For Rb2BrCl (P4/mmm), the biaxial strain in the (001) plane was sought at which the band gap equals 4.082 eV to within 0.007 eV, using VASP with PBE. Of all conceivable settings, runs are possible only at -1.5, 0, +1.5 and +3 %.

At −1.5 %, the first calculation yielded 4.111 eV.

The first run was made at the extreme end of the available settings, and its result was too high. Only settings on one side therefore remain, and 0 % was taken next. It gave 4.078 eV. This lies within the tolerance, and the search was completed.